# Which of the crystals of space group I-4m2 has the required band gap?

The task is to find, among 10 crystals of space group I-4m2, a crystal whose band gap is 1.173 eV within 0.070 eV. Each candidate is calculated in turn with r2SCAN+D3(BJ), using the unnamed code.

From earlier calculations, the volume per atom of each candidate is already known, as listed below.

```
candidate  volume per atom (Å³)
ZrTiO4                    12.78
YSc2InN4                  12.43
Si4GeC5                   10.53
Ga2InN3                   12.56
Ga2InP3                   21.70
Cd5S4O                    22.80
LiIn2BiS2                 26.65
Zn3TeS2                   21.98
Hg3TeS2                   28.51
Ga2InSb3                  30.40
```

We are guided by earlier results for crystals of space group I-4m2: within this group, a larger volume per atom mostly goes with a smaller band gap. For the first candidate, LiIn2BiS2, we obtain a band gap of 0.000 eV. The target has not been reached, and so the next choice is ZrTiO4, with a smaller volume per atom (12.78 Å³). This gives 2.622 eV. Drawing a straight line through the two most recent results, we expect the target near a volume per atom of 20.44 Å³. The closest remaining candidate is Ga2InP3, at 21.70 Å³, which yields 1.687 eV. Since the value is too high, we choose Cd5S4O, with a larger volume per atom of 22.80 Å³, and obtain 1.213 eV. This is the crystal that meets the target of 1.173 eV, and we stop after four runs.